This section determines the share of Pb replaced by Hf for which Si3Pb3N8 (C2) has a band gap of 1.7 eV, with a tolerance of 0.1 eV. The calculations were done with VASP at the PBEsol level. Runs are limited to 0, 33.3, 66.7 and 100 %.

The first run, at 66.7 %, gives 1.4 eV. The result falls short of the target. A second run at 0 %, needed to establish the direction, yields 0.0 eV. Reversing the direction, a run at 100 % gives 1.7 eV. The deviation from the target is within the tolerance, which ends the search.